## Search for a prescribed band gap among crystals that contain gallium

Among 9 crystals that contain gallium, we seek one with a band gap of 0.9 eV ± 0.1 eV, computing candidates in turn with LDA (VWN) using FLEUR. Before these calculations, each structure was relaxed with PBE. The mean atomic mass, already known, is listed for each candidate:

| candidate | structure | mean atomic mass (u) |
|---|---|---|
| LiGaO2 | R-3m | 27.17 |
| YAlGaN3 | Imm2 | 37.94 |
| Al2GaAsP2 | P3m1 | 43.43 |
| Ga2In2SbP3 | Cmm2 | 72.97 |
| Ga4Ni3Pt | R3 | 81.26 |
| La3Ga | Cu3Au type | 121.61 |
| SrGa2Sn2 | Imm2 | 92.90 |
| AlGa5N6 | Cm | 38.30 |
| ScGaO3 | Pnma | 32.54 |

Earlier results show that crystals that contain gallium with a higher mean atomic mass mostly have a smaller band gap. The selection follows this trend. The first candidate, La3Ga, gives 0.0 eV. This is too low, so a crystal with a lower mean atomic mass follows: SrGa2Sn2 (92.90 u), giving 0.0 eV. The result falls short of the target. Next is Ga2In2SbP3, with a lower mean atomic mass of 72.97 u, which yields 0.0 eV. Since the value lies below the target, we turn to Al2GaAsP2, whose mean atomic mass is lower at 43.43 u. It gives 1.1 eV. The search ends without a match. The results so far and the guiding rule place the wanted mean atomic mass between 43.43 u and 72.97 u, but no untried candidate falls in this interval. The closest result is that of Al2GaAsP2, at 1.1 eV.